To find the pressure that gives Sc3GaO6 (R3) a volume per atom of 11.82 Å³ within 0.06 Å³, I ran PBEsol calculations in the unnamed code. The setup allows runs at 0, 5, 10 and 20 GPa and at no other settings.

The first setting is 20 GPa. The result is 10.60 Å³. The value so far is too low. Since pressure lowers the volume per atom, the next run was 5 GPa, which gave 11.43 Å³. The last two runs give a linear estimate of about -2.0 GPa. The next run is at 0 GPa, the nearest setting, and gives 11.79 Å³. That is close enough to 11.82 Å³, so no further runs are needed.